Among 15 crystals of three elements, which has a Debye temperature of 355 K, within 10 K? To find out, we calculated the Debye temperature of one candidate at a time with SevenNet-0 in SevenNet 0.13.0.

Below, the candidates are listed together with their mean nearest-neighbour distance from earlier calculations.

```
candidate,mean nearest-neighbour distance (Å)
NiCu3Pt2 (Cm),2.54
HfZn3Al3 (R-3m),2.83
MnCo2Ni (P3m1),2.45
SrLaBi (Imm2),3.39
Cu5Au5Sn2 (P2),2.75
Al2PdRu (P4/mmm),2.60
Nb6CoRh (Pm-3),2.61
LiI3O8 (P-4),1.88
Al5CoCu3 (P2/m),2.41
AlInO3 (R3c),1.95
ReW2Mo (Ama2),2.59
TaNb3Se8 (P2/m),2.58
TiWN (P3m1),2.08
ScInO3 (P2/m),2.10
Al2CuAg (Cm),2.61
```

For crystals of three elements, earlier results indicate that the Debye temperature is mostly lower where the mean nearest-neighbour distance is larger. The choice of candidates follows this trend.

The first candidate is AlInO3, whose Debye temperature comes out as 558 K. This is too high, so the next candidate should have a larger mean nearest-neighbour distance. We chose Al2PdRu, with a mean nearest-neighbour distance of 2.60 Å, which gives 352 K. This crystal is the one we were looking for, and the search ends here.